This search seeks the isotropic strain at which the pressure of B (diamond) equals -9 GPa within 2 GPa, computed with PBEsol in the unnamed code. Calculations are available only at -5.95, -2.17, +0.15, +0.78 and +2.44 %.

The first run, at +0.78 %, gives -4 GPa. The value is too high. Since compressing the lattice raises the pressure, the next setting is +2.44 %, which gives -12 GPa. Settings +0.78 % and +2.44 % are neighbours whose results enclose the target of -9 GPa. Neither is within tolerance, so no setting qualifies. The closest result, -12 GPa, comes from +2.44 %. A linear estimate places the target at about +1.82 %.